**Screening of crystals that contain bismuth for a target bulk modulus**

From 9 crystals that contain bismuth, a crystal with a bulk modulus of 31 GPa, within 2 GPa, was sought. Each candidate was calculated individually with r2SCAN+rVV10 in the unnamed code.

The volume per atom of each candidate, known from earlier calculations, is listed below.

| candidate | structure | volume per atom (Å³) |
|---|---|---|
| Ca4Bi2O | I4/mmm | 26.1 |
| In2Ag3BiO6 | C2/m | 15.6 |
| Al3In3Bi3As2P | Cm | 29.4 |
| Al3In3Bi3AsP2 | Cm | 28.9 |
| SrBi2O6 | P-31m | 15.8 |
| Bi5AsTe3Se3 | P3m1 | 31.0 |
| Bi5SbTe3Se3 | P3m1 | 32.0 |
| Bi2Te2Se | R-3m | 33.0 |
| InGe2BiS5 | P3m1 | 22.6 |

For crystals that contain bismuth, previous results indicated that a larger volume per atom was mostly accompanied by a lower bulk modulus. This trend was used to choose the next candidate.

1. For Al3In3Bi3As2P, the first crystal calculated, the result was 53 GPa.
2. The result was too high, so a crystal with a larger volume per atom was chosen next: Bi2Te2Se, with a volume per atom of 33.0 Å³. It gave 31 GPa.

This matched the target of 31 GPa within the tolerance, so this crystal was the one being looked for.